Target: a band gap of 6.00 eV for C (diamond), within 0.01 eV. Variable: biaxial strain in the (001) plane. Method: GFN1-xTB in tblite 0.8.0. Only the settings -1.5, -1, -0.5 and 0 % are accessible to the calculations.

Run 1 is made at 0 %. Result: 6.04 eV.

The first run used the outermost setting and gave a value that is too high. Only settings on one side remain, so the next run uses -1 %. It gives 5.93 eV.

A straight line through the two latest results gives about -0.36 %. The nearest setting that can be used is -0.5 %. It gives 5.98 eV.

Between -0.5 % and 0 % there is no further setting, and the target of 6.00 eV lies between their two results. Neither result is within the tolerance. The best available result is 5.98 eV for -0.5 %. A straight line through both results crosses 6.00 eV at about -0.33 %.